Identifying a crystal with a specified elastic constant C11 among crystals that contain yttrium

The aim is to find which of 16 crystals that contain yttrium has an elastic constant C11 of 220.0 GPa, within 7.0 GPa. The elastic constant C11 is calculated for one candidate at a time with PET-OMat-S in UPET.

Values of the volume per atom from earlier calculations are available for the candidates and are summarised below.

| candidate | volume per atom (Å³) |
|---|---|
| LiYS2 (R-3m) | 20.4 |
| Y3Pt4 (R-3) | 20.8 |
| YPd3B (Pm-3m) | 16.1 |
| Y2ScAlIn4N8 (P3m1) | 15.8 |
| YScMn2O6 (P-3m1) | 12.2 |
| YMnAl (P4/nmm) | 20.5 |
| YRu3Sn2 (P6/mmm) | 19.7 |
| Y2InPdSn4 (P4/mmm) | 24.1 |
| YInN2 (P3m1) | 17.2 |
| YGaIn3N5 (R3m) | 15.7 |
| Y2ScGaN4 (P-42m) | 15.7 |
| Y3AlInN5 (R3m) | 13.1 |
| YV3O6 (R3) | 11.5 |
| YCrGe3 (P6_3/mmc) | 18.2 |
| YPtSn (half-Heusler) | 24.6 |
| YNi2P2C (I4/mmm) | 13.5 |

The choice was guided by earlier results for crystals that contain yttrium, in which a larger volume per atom mostly comes with a lower elastic constant C11.

The search begins with YScMn2O6, which gives 232.4 GPa. Since the value is too high, the next candidate should have a larger volume per atom. Y3AlInN5 (13.1 Å³) is chosen and gives 281.6 GPa. For Y3AlInN5, the result moved away from the target despite the rule of thumb. This indicates that volume per atom alone is not decisive. Because the result is too high, YInN2 is calculated next, as its volume per atom of 17.2 Å³ is larger. It gives 170.2 GPa. Because the result is too low, YNi2P2C is calculated next, as its volume per atom of 13.5 Å³ is smaller. It gives 219.9 GPa. The search ends here, as this crystal fits the target. In total, four runs were made.